## A crystal with a given shear modulus among crystals of space group P3m1

Which of 11 crystals of space group P3m1 has a shear modulus of 47.2 GPa, within 3.0 GPa? The shear modulus is calculated one candidate at a time with PBE in VASP.

The table below lists the volume per atom of each candidate from earlier calculations.

```
candidate   volume per atom (Å³)
MgZnCdS3                    23.1
Ca3Se2S                     25.7
Zn3CdSe4                    25.1
Cd3TeSeS                    30.6
MgHg2Te2Se                  33.8
MgZn2CdTe4                  32.5
YScInN3                     13.1
Al2AsN                      16.3
LiCuCl2                     20.4
K2Mg2SbP                    35.6
TiSi3C4                     11.2
```

The choice is guided by earlier results for crystals of space group P3m1. In these, the shear modulus is mostly lower where the volume per atom is larger.

1. The first candidate is K2Mg2SbP. Its shear modulus comes out at 8.2 GPa.
2. The value is below the target, so we pick a smaller volume per atom. Zn3CdSe4 has 25.1 Å³ and gives 22.3 GPa.
3. The result falls short of the target. We move to Al2AsN, with a smaller volume per atom of 16.3 Å³, and get 43.1 GPa.
4. From a straight line through the last two points, the target lies near a volume per atom of 14.6 Å³. We take YScInN3, at 13.1 Å³, and get 96.0 GPa.

Result: none found. The search rule and the data collected place the volume per atom of the wanted crystal between 13.1 Å³ and 16.3 Å³. Every candidate not yet tried lies outside this range. The closest value was Al2AsN's, at 43.1 GPa.